Tuning the minimum direct gap of TaNbO5 (P2_1/m) by biaxial strain in the (001) plane

At which biaxial strain in the (001) plane does TaNbO5 (P2_1/m) have a minimum direct gap of 2.606 eV, within 0.020 eV? This is determined with PBE calculations in SIESTA. Before the calculations, each structure was relaxed with PBEsol. Runs are possible only at -4.5, -3, -1.5 and 0 %.

The search begins at 0 %, with a result of 2.749 eV. The first run already used a setting at the end of the range, and its value came out too high. That leaves only the settings on one side of it, so the next run uses -3 %. It gives 2.304 eV. The last two runs, joined by a straight line, meet the target at roughly -1.0 %. The next run is at -1.5 %: 2.611 eV. That meets the target within the tolerance. The search stops here after three runs.